Using PBE in CP2K, I search for the biaxial strain in the (100) plane at which the volume per atom of ZnWO4 (P2/c) equals 11.46 Å³, within 0.03 Å³. The settings at which I am able to carry out runs are -2, -1, 0, +1 and +2 %.

I begin at -2 %, which gives 11.10 Å³. My result is too low at this point. Since stretching a crystal usually gives it more volume, the next setting should be 0 %. It gives 11.35 Å³. A straight line through the last two runs reaches the target at about +0.9 %. The nearest setting available is +1 %, which gives 11.48 Å³. With this I have reached 11.46 Å³ within the tolerance, after three runs in all.

For reference, here are all the runs from this section, in the order I carried them out.

```
strain (%)  volume per atom (Å³)
-2                         11.10
0                          11.35
1                          11.48
```